Finding the biaxial strain in the (001) plane that gives TiFe2Sn (Heusler) a target density

Here the goal is a density of 8.549 g/cm³ for TiFe2Sn (Heusler), to within 0.010 g/cm³, by adjusting the biaxial strain in the (001) plane. I did the calculations with r2SCAN in GPAW 26.7.0. Runs are only possible at -2.4, -1.6, -0.8 and 0 %, so I'll stick to those.

At −0.8 % the first calculation gives 8.636 g/cm³.

At this point the value is too high. Since stretching a crystal usually lowers its density, I moved to 0 %, which gave 8.544 g/cm³.

Since this is within the tolerance, I ended the search here.